# Which of the crystals that contain aluminium has the required band gap?

The task is to find, among 14 crystals that contain aluminium, a crystal whose band gap is 1.613 eV within 0.100 eV. Each candidate is calculated in turn with r2SCAN, using GPAW 26.7.0. Before these calculations were made, each structure was relaxed using rev-vdW-DF2. The known mean atomic masses of the candidates are these.

```
candidate   structure  mean atomic mass (u)
Al2PBr          P-6m2                  41.2
Al2PI           P-6m2                  53.0
AlB3As2N2        Pmm2                  29.7
Al2Ge2Te5       P-3m1                  93.0
AlB2N3           Fmm2                  15.1
AlInTeSe         P3m1                  87.1
Al3B5N8          Pmm2                  15.4
NbAlTe4          I222                 105.0
Al2B2PN3         Pmm2                  18.6
AlGe2SbS5        P3m1                  50.5
AlGe2SbTe5       P3m1                 103.6
AlBCO            P3m1                  16.5
AlGe2SbSe5       P3m1                  76.5
Al2Ge2S5        P-3m1                  39.9
```

For crystals that contain aluminium, earlier results indicate that the band gap is mostly smaller where the mean atomic mass is higher. We let this steer the search.

Take Al2B2PN3 first. Its calculated band gap is 1.487 eV. The target has not been reached, and so the next choice is Al3B5N8, with a lower mean atomic mass (15.4 u). This gives 3.153 eV. That is too high, so we turn to a crystal with a higher mean atomic mass: AlBCO, whose mean atomic mass is 16.5 u. It gives 1.640 eV. So this is the crystal we were seeking, and no further candidates need be examined.